The density of BAs (zinc blende) as we varied the strain along [110] under uniaxial stress

We used VASP with PBEsol to work out which strain along [110] under uniaxial stress gave BAs (zinc blende) a density of 5.22 g/cm³, allowing 0.01 g/cm³ either way. Only the settings -2.25, -1.5, -0.75 and 0 % are admissible for the calculations.

We started at -2.25 % and got 5.31 g/cm³.
At this point the value was too high. We knew that stretching a crystal usually lowers its density, so we moved to -1.5 %, which gave 5.28 g/cm³.
Going by a straight line through the two latest results, the target sat at roughly 0.00 %. The closest setting on offer was 0 %, which came out at 5.22 g/cm³.
This was close enough to 5.22 g/cm³, so no further runs were needed.

Here are all the runs we just went through, in the order we did them.

```
strain (%)  density (g/cm³)
-2.25                  5.31
-1.5                   5.28
0                      5.22
```